The question is which of 10 crystals of space group I4/mmm that contain nitrogen has a density of 8.1 g/cm³, within 0.1 g/cm³. The density is calculated for one candidate at a time with PBEsol in Quantum ESPRESSO 7.5.

For all candidates the mean atomic mass is known in advance:

```json
[
  {"candidate": "Sc2GaN3", "mean atomic mass (u)": 34},
  {"candidate": "Sc3Ga2N5", "mean atomic mass (u)": 34},
  {"candidate": "Sc2AlN3", "mean atomic mass (u)": 26},
  {"candidate": "Sc2InN3", "mean atomic mass (u)": 41},
  {"candidate": "Hf2VN3", "mean atomic mass (u)": 75},
  {"candidate": "Sc3In2N5", "mean atomic mass (u)": 43},
  {"candidate": "Y2InN3", "mean atomic mass (u)": 56},
  {"candidate": "TiNb2N3", "mean atomic mass (u)": 46},
  {"candidate": "GaIn2N3", "mean atomic mass (u)": 57},
  {"candidate": "Ba2CdN2", "mean atomic mass (u)": 83}
]
```

The choice is guided by earlier results for crystals of space group I4/mmm that contain nitrogen. In these, crystals with a higher mean atomic mass mostly also have a higher density.

I start with TiNb2N3, which gives 7.5 g/cm³. Since the value is too low, a higher mean atomic mass is needed. Y2InN3 has 56 u and gives 6.7 g/cm³. The result for Y2InN3 moved away from the target, against the rule of thumb, so mean atomic mass is not all that matters. The search continues. Since the value is too low, a higher mean atomic mass is needed. Hf2VN3 has 75 u and gives 11.7 g/cm³. A straight line through the last two results puts the target at a mean atomic mass of about 61 u. Of those left, GaIn2N3 comes nearest (57 u). It gives 8.1 g/cm³. This is the crystal that was looked for, so the search ends here.